## Finding the pressure that gives Sr2HfSnO6 (Fm-3m) a chosen minimum direct gap

We seek the pressure at which Sr2HfSnO6 (Fm-3m) has a minimum direct gap of 6.498 eV, to within 0.020 eV, and we use PBE0@PBE in GPAW to find it. Before these calculations, we relax the crystal structures with PBE. We can run the calculation only at 0, 2, 4 and 6 GPa.

We start the search at 0 GPa, which gives 6.213 eV.

An extreme setting starts the search, and its result falls short of the target. This leaves candidates on one side only. Among them, 2 GPa comes next and gives 6.356 eV.

A straight line through the last two runs reaches the target at about 4.0 GPa. The nearest available setting is 4 GPa, and it gives 6.493 eV.

Here the result reaches the target of 6.498 eV within the tolerance, and the search ends.